# Adjusting pressure to reach a target volume per atom in ZnCdSeS (P3m1)

This search looks for the pressure that brings the volume per atom of ZnCdSeS (P3m1) to 24.14 Å³ within 0.08 Å³. All runs use PBE in VASP 6.6.1. For now, the runs are limited to the settings 0, 1, 2 and 4 GPa.

At 0 GPa, the first result is 24.81 Å³. The value so far is too high. Because pressure lowers the volume per atom, the next run uses 1 GPa, which gives 24.37 Å³. That step went the right way but not far enough, so the next run is at 2 GPa. It gives 23.97 Å³. At this point the search stops with no setting inside the tolerance. For the neighbours 1 GPa and 2 GPa the results enclose 24.14 Å³, and the nearer one is 2 GPa, with 23.97 Å³. Drawing a straight line between the two results gives about 1.6 GPa for the target.

In the table that follows, each run described so far is listed in the order in which it was made.

\begin{tabular}{lr}
\hline
pressure (GPa) & volume per atom (Å³) \\
\hline
0 & 24.81 \\
1 & 24.37 \\
2 & 23.97 \\
\hline
\end{tabular}